My aim was a crystal with a cohesive energy of 2.86 eV/atom, within 0.20 eV/atom, chosen from 13 crystals of two elements. I calculated each candidate's cohesive energy in turn with AFQMC in the unnamed plane-wave code. Before these calculations, I had relaxed the crystal structures with r2SCAN+rVV10. The table gives the mean atomic mass of each candidate, which I knew beforehand:

\begin{tabular}{lr}
\hline
candidate & mean atomic mass (u) \\
\hline
PbO (P4/nmm) & 111.60 \\
CO2 (P4\_2/mnm) & 14.67 \\
BN (wurtzite) & 12.41 \\
CO2 (rutile) & 14.67 \\
BN (Fmm2) & 12.41 \\
MoSe2 (R3m) & 84.63 \\
CO2 (Pbcn) & 14.67 \\
BP (P6\_3/mmc) & 20.89 \\
PbS (Cmcm) & 119.63 \\
CS2 (rutile) & 25.38 \\
ZnS (Cmcm) & 48.72 \\
CdS (Cmcm) & 72.23 \\
BN (P-6m2) & 12.41 \\
\hline
\end{tabular}

Among crystals of two elements, earlier results suggest that a higher mean atomic mass mostly goes with a lower cohesive energy. That gave me a way to choose. First up is CS2, with a cohesive energy of 4.17 eV/atom. The result is above the target, so I picked CdS, whose mean atomic mass is higher at 72.23 u. It gives 2.64 eV/atom. That is too low, so next comes a crystal with a lower mean atomic mass: ZnS, with 48.72 u. It gives 2.82 eV/atom. So this is the crystal the search was meant to find.